For ZrCo2Si2 (I4/mmm), the aim is a strain normal to the plane of 0.96 %, within 0.20 %, by adjusting the biaxial strain in the (001) plane. Each run is calculated with SevenNet-l3i5 in SevenNet. Runs could be performed at -2, -1, +1 and +2 % and at no other settings.

Starting at -2 %, the result is 2.16 %.

The value so far is too high. Since a crystal that is stretched in a plane usually gets thinner across it, the next setting is +1 %, which gives -1.02 %.

By a linear estimate from the last two runs, the target lies at about -0.9 %. The nearest setting, -1 %, yields 1.06 %.

This falls within the tolerance, which concludes the search.